Among 12 crystals of space group Pm, the search is for a crystal with an effective electron mass of 0.35 mₑ, within 0.02 mₑ, and the candidates are taken one by one and calculated with LDA using GPAW. The minimum direct gap of each candidate, known from earlier calculations, is listed in the following table.

```
candidate     minimum direct gap (eV)
Al2In2SbAs3                       0.4
Ge2SiN4                           3.2
KTlH4N2                           1.5
Sr4ICl7                           4.1
HfPtSe2S2                         0.6
RbKH4N2                           2.2
BaSrTe2O6                         1.9
Na2H2SeO                          2.5
Ge3Sn3N8                          0.9
Mg3Zn2Cd3Se8                      1.2
Al3InN4                           2.3
Cd8Se7S                           0.5
```

Previous results for crystals of space group Pm suggest a common trend: where the minimum direct gap is larger, the effective electron mass is mostly larger as well, and the search draws on this. The first candidate is Al2In2SbAs3, and its effective electron mass is calculated to be 0.04 mₑ. The result is too low, so a candidate with a larger minimum direct gap is needed, and Mg3Zn2Cd3Se8, at 1.2 eV, gives 0.11 mₑ. The last two results, joined by a straight line, point to a minimum direct gap of about 3.9 eV. The search therefore continues with Sr4ICl7, whose minimum direct gap of 4.1 eV is the closest among those left, and obtains 0.56 mₑ. From a straight line through the last two results, the target should correspond to a minimum direct gap of roughly 2.7 eV, and the nearest remaining candidate, Na2H2SeO with 2.5 eV, gives 0.32 mₑ. The result lies below the target, so the next candidate should have a larger minimum direct gap. This is Ge2SiN4, whose minimum direct gap is 3.2 eV, and it yields 0.35 mₑ. It follows that this is the crystal being looked for, found after five runs.